Which of 10 crystals of space group P4/mmm that contain chlorine has a band gap of 0.8 eV, within 0.2 eV, is determined by calculating the band gap for one candidate at a time with LAK in VASP. The geometries used here were obtained from an earlier relaxation with PBEsol. Each candidate is listed below with its known mean atomic mass.

```
candidate    mean atomic mass (u)
Cs2AgSbCl6                   70.8
CsSnBrCl2                    80.5
Cs4TiSnCl12                  62.4
Cs2SnPbCl6                   80.4
Cs2ICl                      107.0
NaInICl                      75.0
NaLiICl                      48.1
K2ClF                        33.2
Cs2LiSbCl6                   60.7
KNaCl2                       33.2
```

Among crystals of space group P4/mmm that contain chlorine, a higher mean atomic mass has mostly gone with a smaller band gap in earlier results. The choice of candidate is guided by this.

For NaInICl, the first candidate, a band gap of 1.2 eV is obtained. A higher mean atomic mass is sought because the last value is too high. The candidate Cs2SnPbCl6 (80.4 u) is taken and gives 1.6 eV. Contrary to the rule of thumb, the value for Cs2SnPbCl6 lies further from the target. The mean atomic mass is therefore not the only factor, and the search goes on. With the result too high, CsSnBrCl2 is calculated next, as its mean atomic mass of 80.5 u is higher. The value obtained is 0.7 eV. This result is close enough to 0.8 eV, and the crystal is taken as the one sought. In total, three runs were made.